The goal is a formation energy of -0.5969 eV/atom, to within 0.1000 eV/atom, among 15 crystals that contain scandium. Candidates are calculated one after another with PBEsol in VASP 6.6.1.

Table: mean nearest-neighbour distance of each candidate, from earlier calculations.

| candidate | structure | mean nearest-neighbour distance (Å) |
|---|---|---|
| ScBiO3 | Cc | 2.1064 |
| ScAl2InSe6 | R3 | 2.5749 |
| Sc2CuAgS4 | I-4 | 2.3541 |
| Lu2YScO6 | P4/mmm | 2.2294 |
| Sc3RhRu2 | P-3m1 | 2.7397 |
| ScNi2Sb | Heusler | 2.6721 |
| ScTlTe2 | P4/mmm | 3.2471 |
| ScInAg2S4 | P2/m | 2.3836 |
| ScNbO4 | I-4m2 | 1.9861 |
| YScTi2O6 | P2_1/c | 2.0134 |
| LaSc3InN5 | Imm2 | 2.2357 |
| Cs2ScAuCl6 | P-3m1 | 2.7427 |
| ScTi6Nb | P-6m2 | 2.8661 |
| ScTlCu2O4 | P-6m2 | 1.9082 |
| ScSn2 | cubic Laves | 3.1617 |

Earlier results for crystals that contain scandium show that those with a larger mean nearest-neighbour distance mostly have a higher formation energy. This guides the choice of candidates.

1. The first candidate is ScAl2InSe6, with a formation energy of -0.9142 eV/atom.
2. Below the target. Next is ScNi2Sb, whose mean nearest-neighbour distance is larger at 2.6721 Å, with a result of -0.5880 eV/atom.

This crystal matches the target value -0.5969 eV/atom, so the search stops after two runs.